At which biaxial strain in the (010) plane does the density of SrHfNi4Si4 (C2/m) reach 6.681 g/cm³, within 0.020 g/cm³? We answer this with MACE-MPA-0 calculations in MACE. The available settings are -3, -1.5, 0, +1.5 and +3 %, and no others can be used for a run.

Our first calculation is at 0 %. It gives 6.785 g/cm³. So far the result is too high. We know that stretching a crystal usually lowers its density, and this tells us which side to move to. The next setting is +1.5 %, and it gives 6.668 g/cm³.

So the answer is +1.5 %, giving 6.668 g/cm³. It took two runs to get there. An interpolation between the runs puts exactly 6.681 g/cm³ at roughly +1.33 %.